### Selecting a crystal from crystals of space group Pmm2 that contain tin by its minimum optical phonon frequency

The question in this part is which of 10 crystals of space group Pmm2 that contain tin has a minimum optical phonon frequency of 65.5 cm⁻¹, within 2.0 cm⁻¹, where the minimum optical phonon frequency is calculated for one candidate at a time with GFN1-xTB in tblite 0.8.0. From earlier calculations, the mean nearest-neighbour distance is available for every candidate, as shown in the following table.

| candidate | mean nearest-neighbour distance (Å) |
|---|---|
| SiGe2Sn | 2.51 |
| Si3GeSnC3 | 2.02 |
| Si5Ge2SnC4 | 2.08 |
| Ge7Sn | 2.50 |
| Si4Ge3Sn | 2.46 |
| Si3SnC4 | 1.93 |
| Si7Sn | 2.42 |
| Si5Ge6Sn | 2.46 |
| Ge5Sn7 | 2.63 |
| Si3Ge4Sn | 2.47 |

Previous results for crystals of space group Pmm2 that contain tin reveal a tendency for a larger mean nearest-neighbour distance to accompany a lower minimum optical phonon frequency, and the candidates were chosen with this in mind. The search begins with Si3SnC4, for which the calculation gives 143.9 cm⁻¹. As this is too high, a crystal with a larger mean nearest-neighbour distance was needed, so Si4Ge3Sn (mean nearest-neighbour distance of 2.46 Å) came next and gave 41.2 cm⁻¹. As this is too low, a crystal with a smaller mean nearest-neighbour distance was needed, so Si7Sn (mean nearest-neighbour distance of 2.42 Å) came next and gave 64.4 cm⁻¹. Since this result lies within the tolerance, this crystal is the one being looked for, and the search was complete after three runs.